Find the biaxial strain in the (10-10) plane at which Mg2SiO4 (P-3m1) has a strain normal to the plane of 1.319 %, within 0.200 %. The runs use PET-OMat-S+D3(BJ) in UPET. Runs are possible only at -3, -1.5, +1.5 and +3 %.

Start at +1.5 %: the result is −1.108 %.
So far the result is too low, and a crystal that is stretched in a plane usually gets thinner across it. This points to −1.5 %, which gives 1.329 %.
This is within the tolerance, and the search stops here, after two runs.